**Solution: choosing the thickness of a hydrogen-capped film with (001) faces that gives Si (diamond) its wanted ionisation energy**

Using PBE in GPAW, runs at several settings of thickness of a hydrogen-capped film with (001) faces are made until the ionisation energy of Si (diamond) lies within 0.040 eV of 5.639 eV. Runs can be done only at 4.1, 9.6, 15 and 20.5 Å.

At 20.5 Å, the first run gives 4.826 eV. Result of the first run: too low, at an extreme setting. That leaves the settings on one side only. Next: 15 Å, which gives 4.917 eV. Right direction, too short a step: 4.1 Å is tried next and gives 5.666 eV. Here the result meets the target of 5.639 eV within the tolerance, and the search is finished.

For reference, here are all the runs in the sequence in which they were made.

```
thickness (Å)	ionisation energy (eV)
20.5	4.826
15	4.917
4.1	5.666
```